### Dependence of the lattice parameter a of AgCl (rock salt) on pressure

Calculations with PBE+D3(BJ) in SIESTA locate the pressure that brings the lattice parameter a of AgCl (rock salt) to 5.4553 Å, within 0.0090 Å. Values exist only at 0, 2, 4 and 6 GPa, with no intermediate settings.

At 0 GPa the result is 5.5301 Å. It is known that pressure usually shortens the lattice parameters. As the value obtained so far is too high, 4 GPa is chosen next and yields 5.4045 Å.

A linear estimate places the target at about 2.4 GPa. The run at the nearest setting, 2 GPa, yields 5.4603 Å. The target is reached at 2 GPa, with 5.4603 Å, after three runs.